## Screening of nitrogen-doped crystals for a chosen substitution energy

The question is which of 11 nitrogen-doped crystals has a substitution energy of 2.45 eV, within 0.20 eV. The substitution energy is calculated with r2SCAN in VASP, one candidate at a time. The change in volume per atom of each candidate is known from earlier calculations. The values are listed below.

| candidate | crystal structure | defect | change in volume (%) |
|---|---|---|---|
| RuO2 | rutile | N-doped, cell of 24 atoms | 0.3 |
| TaSi4C5 | P3m1 | N-doped, cell of 40 atoms | -0.6 |
| Si5SnC6 | R3 | N-doped, cell of 48 atoms | -0.2 |
| Zr3NbC4 | R-3m | N-doped, cell of 32 atoms | -0.5 |
| NaLaZr2O6 | Imm2 | N-doped, cell of 30 atoms | 0.8 |
| Y2CS | R-3m | N-doped, cell of 28 atoms | -1.2 |
| Nb2C | Pnma | N-doped, cell of 24 atoms | -0.6 |
| SrHfB2C2 | P-3m1 | N-doped, cell of 24 atoms | 0.0 |
| TiNbIr2O8 | Cmmm | N-doped, cell of 24 atoms | 0.4 |
| SiB3 | Imma | N-doped, cell of 32 atoms | -1.1 |
| CdSiP2 | I-42d | N-doped, cell of 32 atoms | -3.3 |

Earlier results for nitrogen-doped crystals show a trend. Those with a larger change in volume per atom mostly have a higher substitution energy. This guides the choice of candidates. Run 1: N-doped TaSi4C5. Result: -1.63 eV. Too low. The next pick is N-doped NaLaZr2O6, whose change in volume per atom is larger, at 0.8 %. It gives 5.36 eV. Linear estimate: change in volume per atom of about 0.2 %. Nearest remaining candidate: N-doped RuO2, at 0.3 %. Result: 2.56 eV. Its value meets the target of 2.45 eV within the tolerance. The search stops with this crystal.